## Finding the share of In replaced by Tl that gives In2Te (CdI2 type) a set lattice parameter a

The task is to set the share of In replaced by Tl so that the lattice parameter a of In2Te (CdI2 type) is 4.8197 Å, give or take 0.0040 Å. We use r2SCAN calculations in VASP 6.6.1. Only the following settings are possible for the runs: 0, 37.5, 62.5, 87.5 and 100 %.

We begin with a run at 100 %. It gives 4.8313 Å.

The search started at one end of the range, and the result was too high. That leaves only the settings on one side. I chose 87.5 % for the next run. The result was 4.8217 Å. So the target of 4.8197 Å is met within the tolerance. It took two runs.